Calculations with PBEsol, run in VASP 6.6.1, are used to find the strain along [100] under uniaxial stress that gives WMoSi3Ge (Cm) a density of 8.72 g/cm³ within 0.01 g/cm³. Runs may be made at 0, +1.5, +3 and +4.5 %. No other settings are possible.

Starting at 0 %, the result is 8.81 g/cm³. The value obtained is too high. Physically, stretching a crystal usually lowers its density. The search accordingly proceeds to +1.5 %, with a result of 8.72 g/cm³. The result lies within the tolerance of the target value, so the search is complete after two runs.